Candidates are 9 films that contain selenium. Want ionisation energy at 6.079 eV, within 0.050 eV. HSEsol in VASP 6.6.1, one at a time. Note on geometry. Relaxed earlier with LDA, a different method.

Below is the band gap for every candidate, taken from earlier calculations.

| candidate | crystal structure | film | band gap (eV) |
|---|---|---|---|
| TlBiTeSe(11-20) | R3m | 8.7 Å | 1.22 |
| CdHgSeS(11-20) | R3m | 4.2 Å | 2.45 |
| Hg2TeSe(11-20) | P3m1 | 8.8 Å | 1.44 |
| Fe3Se2S4(001) | – | 8 Å, Se at the surface | 1.87 |
| MgSnSeS(11-20) | R3m | 5.9 Å | 2.26 |
| Cd2TeSe(11-20) | P3m1 | 6.6 Å | 2.57 |
| Sc2GeTe3Se(010) | Imm2 | 5.7 Å | 0.93 |
| CdSe(10-10) | wurtzite | 3.7 Å | 2.67 |
| NaNbSeS(11-20) | P-6m2 | 8.5 Å | 0.47 |

Earlier results on films that contain selenium: band gap and ionisation energy mostly rise together. A larger band gap usually means a higher ionisation energy. This guides which candidate to try.

First candidate: NaNbSeS(11-20). Ionisation energy: 4.051 eV. Too low a result points to a larger band gap, and CdSe(10-10), at 2.67 eV, is calculated next, yielding 6.102 eV. So this crystal meets the target of 6.079 eV. Search finished after two runs.